Search over pressure for a target mean nearest-neighbour distance of AuTe2Cl (Cmcm)

At which pressure does AuTe2Cl (Cmcm) reach a mean nearest-neighbour distance of 2.795 Å, within 0.002 Å? This is determined by calculations with PBE in VASP. Runs exist for 0, 0.5, 1, 1.5 and 2 GPa only. Other settings are not covered.

Starting value: 2.848 Å at 0 GPa. Value so far: too high. Physically, pressure usually brings the atoms closer together. The search therefore moves to 0.5 GPa, with the result 2.829 Å. Fitting a straight line to the last two results puts the target near 1.39 GPa. The run at 1.5 GPa, the closest available setting, gives 2.802 Å. Continuing in the same direction, the run at 2 GPa gives 2.790 Å. Result: no setting within the tolerance. Neighbouring settings 1.5 GPa and 2 GPa give values on either side of 2.795 Å. The nearer one is 2 GPa, at 2.790 Å. Interpolating linearly, 2.795 Å would be reached at about 1.79 GPa.